A search among crystals of space group P2_1/m for a chosen band gap

The task is to find, among 10 crystals of space group P2_1/m, one with a band gap of 2.230 eV, within 0.200 eV. Candidates are calculated one after another with r2SCAN in VASP. The structures were not relaxed with the method used for these calculations. They come from an earlier relaxation with PBEsol.

Each candidate is listed with its mean atomic mass, which is known beforehand.

```
candidate   mean atomic mass (u)
InBi                       161.9
Li2SiSnCO7                  23.7
NbV                         71.9
Zr2TiN3                     45.4
ZrSi2N4                     29.1
WMo                        139.9
K2SiSnCO7                   29.1
Pb3TeSe2                   151.2
Na2SiSnCO7                  26.4
Si2CN4                      17.7
```

We can use a trend from earlier results for crystals of space group P2_1/m: those with a higher mean atomic mass mostly show a smaller band gap.

InBi is the first candidate. Its result is 0.000 eV. The result is too low. Going to a lower mean atomic mass leads us to NbV (mean atomic mass 71.9 u), with a result of 0.000 eV. The value is too low. Si2CN4, whose mean atomic mass is lower at 17.7 u, comes next and gives 2.417 eV. This crystal therefore meets the target of 2.230 eV, and the search is complete.